Here the aim is to find, among 10 films that contain zinc, one with an electron affinity of 3.995 eV, within 0.070 eV. The calculations use LDA in SIESTA and cover one candidate at a time. These calculations start from structures relaxed with PBEsol. The following table collects known values. It lists the band gap of each candidate, as found in earlier calculations.

| candidate | crystal structure | film | band gap (eV) |
|---|---|---|---|
| MgZn2S3(11-20) | P3m1 | 3.9 Å | 3.24 |
| MgZnCd2O4(11-20) | P3m1 | 5.1 Å | 1.17 |
| ZnGeAsP(11-20) | R3m | 3.9 Å | 1.14 |
| Zn5Se2S3(11-20) | R3m | 3.9 Å | 3.30 |
| ZnCdSe2(010) | Cm | 6.2 Å | 2.05 |
| Mg4ZnO5(010) | Immm | 4.2 Å | 2.95 |
| Mg5Zn10Te9Se6(100) | – | 11 Å, Se at the surface | 1.65 |
| ZnWO4(001) | P2/c | 9.9 Å | 2.81 |
| Zn3BeSeS3(11-20) | R3m | 7.5 Å | 2.90 |
| ZnCdSeS(11-20) | P3m1 | 8.0 Å | 2.01 |

Among films that contain zinc, the band gap and the electron affinity mostly move in opposite directions. So a larger band gap points to a smaller electron affinity. This guides the next choice.

First, Zn5Se2S3(11-20) is calculated. The result is 2.841 eV.

This falls short of the target. The next crystal, ZnCdSe2(010), has a smaller band gap of 2.05 eV. Its result is 3.911 eV.

By a linear estimate, the target needs a band gap of about 1.95 eV. Among the remaining crystals, ZnCdSeS(11-20) is closest (2.01 eV). It gives 3.999 eV.

This is the crystal that was looked for. The search ends here.